We searched 9 crystals that contain manganese for a maximum atomic spin moment of 1.0 μB (within 0.1 μB). The maximum atomic spin moment of each candidate was computed in turn with optB86b-vdW in VASP. The following table collects the volume per atom for each candidate, as obtained in earlier calculations.

```
candidate      structure  volume per atom (Å³)
Mn3SnC             Pm-3m                  11.6
Mn3GaCo3Ge          P4mm                  11.7
MnPtSb      half-Heusler                  19.8
Mn2Ni             P4/nmm                  10.6
MnCo5Pt2          I4/mmm                  12.1
MnFePd6           P4/mmm                  14.5
Mn3CdTe4           P-3m1                  24.3
MnGaPd2          Heusler                  14.4
MnCuSb      half-Heusler                  18.3
```

We are guided by earlier results for crystals that contain manganese, in which a larger volume per atom mostly came with a larger maximum atomic spin moment.

The search starts with Mn3GaCo3Ge, which gives 2.3 μB.

Being above the target, this calls for a candidate with a smaller volume per atom. Mn2Ni, at 10.6 Å³, gives 0.9 μB.

This meets the target of 1.0 μB within the tolerance, so the search ends with this crystal.